## Finding the share of Ca replaced by Mg that gives Ca3N2 (R-3c) a set mean nearest-neighbour distance

We sought the share of Ca replaced by Mg at which the mean nearest-neighbour distance of Ca3N2 (R-3c) reached 2.0941 Å to within 0.0080 Å, using r2SCAN calculations in the unnamed plane-wave code. Only the settings 0, 33.3, 50, 83.3 and 100 % were accessible to the calculations.

The first run, at 33.3 %, gave 2.1845 Å. Too high, with no direction known from one run: the next run was at 0 % and gave 2.4020 Å. From a straight line through the last two points, the target lay at about 47 %. The run at 50 %, the nearest setting, gave 2.1591 Å.

The previous step fell short, so 83.3 %, further along, came next. It gave 2.1098 Å. A linear estimate from the last two runs put the target near 94 %, so we ran at 100 %, the closest setting available. It gave 2.0891 Å. It was within the tolerance, so the search stopped there.